# A search over strain along [0001] under uniaxial stress for a chosen minimum optical phonon frequency of TiSiC2 (P6_3mc)

For TiSiC2 (P6_3mc), the question was at which strain along [0001] under uniaxial stress its minimum optical phonon frequency would equal 91 cm⁻¹, to within 1 cm⁻¹. Runs with PBE in Quantum ESPRESSO were made to answer it. Runs could be performed only at -3, -1.5, 0, +1.5 and +3 %.

The first value obtained, at +1.5 %, was 77 cm⁻¹. Too low a value had been obtained, and with only one run the direction was unclear. At +3 %, the second run gave 74 cm⁻¹.

Reversing the direction of the last step, a run at 0 % gave 81 cm⁻¹. A straight line through the last two runs reached the target at about -4.3 %. The nearest available setting was -3 %, which gave 91 cm⁻¹. This met the target within the tolerance, which concluded the search.